## Setting the volume per atom of TiVO4 (P2_1/c) through the choice of biaxial strain in the (001) plane

Find the biaxial strain in the (001) plane for which the volume per atom of TiVO4 (P2_1/c) is 10.125 Å³, to within 0.009 Å³. The volume per atom comes from r2SCAN calculations in VASP. The available settings are -1.5, -1, -0.5 and 0 %. There are no runs at any other setting.

First run, at −1 %: 10.007 Å³. The value so far is too low. Since stretching a crystal usually gives it more volume, the next setting to try is 0 %, on the side that this points to. It gives 10.129 Å³. Inside the tolerance. The search finishes after two runs.